Here we look for a biaxial strain in the (001) plane that brings the band gap of Rb2BrCl (P4/mmm) to 3.982 eV. The tolerance is 0.007 eV. The runs use PBE in Quantum ESPRESSO. Only a fixed set of settings can be run: -1.5, 0, +1.5 and +3 %.

The first try is at 0 %, and it gives 4.082 eV.

That is too high. One run does not tell us which way to go, so we try a second setting, -1.5 %. It gives 4.116 eV.

This step took us further from the target. The next setting is +3 %, on the other side. There we get 3.981 eV.

This is close enough to the target of 3.982 eV, and we stop after three runs.